The target is a minimum direct gap of 0.728 eV, within 0.100 eV, and the candidates are 13 crystals of four elements. Calculations with PBE in GPAW 26.7.0 are run for one of them at a time. Before these calculations, the structures had been relaxed with a different method, LDA. The mean atomic mass is already known for each candidate, as listed below.

\begin{tabular}{lr}
\hline
candidate & mean atomic mass (u) \\
\hline
K2TaNbO6 (P4/mmm) & 44.80 \\
KLaHf2O6 (Pmm2) & 63.10 \\
KLaZr2O6 (Pmm2) & 45.64 \\
Li2MoSnO6 (R-3) & 32.45 \\
Sr2ZrTiO6 (Fm-3m) & 41.03 \\
SrCaPb2O6 (Imm2) & 63.81 \\
Os2P2NCl (Pc) & 81.98 \\
MgCd2HgTe4 (Pm) & 120.01 \\
Ba2YGaTe5 (Cmc2\_1) & 119.03 \\
Sr2ZnWO6 (P2\_1/c) & 52.05 \\
HgPbTeSe (P3m1) & 153.59 \\
SiGeN2O (Cc) & 28.95 \\
BaSrTi2O6 (P4/mmm) & 41.67 \\
\hline
\end{tabular}

Earlier results for crystals of four elements show that those with a higher mean atomic mass mostly have a smaller minimum direct gap, and this guides the choice.

The search begins with KLaHf2O6, whose minimum direct gap turns out to be 3.757 eV.

The result exceeds the target. Next comes HgPbTeSe, with a higher mean atomic mass of 153.59 u, and it gives 0.482 eV.

That is too low, so we turn to a crystal with a lower mean atomic mass: MgCd2HgTe4, whose mean atomic mass is 120.01 u. It gives 0.708 eV.

This is the crystal we were looking for, and the search ends here.